# Crystals that contain tin: screening by maximum zone-centre phonon frequency without LO shift

The aim is to find which of 10 crystals that contain tin has a maximum zone-centre phonon frequency without LO shift of 148.61 cm⁻¹, within 20.00 cm⁻¹. The maximum zone-centre phonon frequency without LO shift is calculated for one candidate at a time with SevenNet-l3i5 in SevenNet.

Values of bulk modulus from earlier calculations are available for all candidates and are given below.

| candidate | structure | bulk modulus (GPa) |
|---|---|---|
| Li2Sn2O5 | Ccc2 | 46.4 |
| KSnF3 | cubic perovskite | 42.1 |
| MgHgGeSnO6 | R3 | 127.0 |
| Co3Cu3Sn2 | Amm2 | 132.5 |
| Ba2ScSnO6 | Fm-3m | 130.6 |
| CaHf2SnO6 | P4/mmm | 166.5 |
| Ti4Cr2AlSn | R-3m | 154.4 |
| CoCu3Sn4 | P-3m1 | 91.0 |
| Si4SnC5 | I-4 | 190.2 |
| Si7SnC8 | P3m1 | 202.2 |

Previous results for crystals that contain tin show bulk modulus and maximum zone-centre phonon frequency without LO shift rising together in most cases, those with a higher bulk modulus having a higher maximum zone-centre phonon frequency without LO shift. This was used to direct the search. The search begins with CoCu3Sn4, which gives 234.51 cm⁻¹. The result lies above the target, so Li2Sn2O5, whose bulk modulus is lower at 46.4 GPa, is calculated next. It yields 801.82 cm⁻¹. The result for Li2Sn2O5 moved away from the target, contrary to the rule of thumb, so the bulk modulus does not alone determine the outcome. The search continues. Since the result is too high, KSnF3 is chosen next for its lower bulk modulus of 42.1 GPa. Its calculated value is 153.99 cm⁻¹. This crystal is therefore the one sought.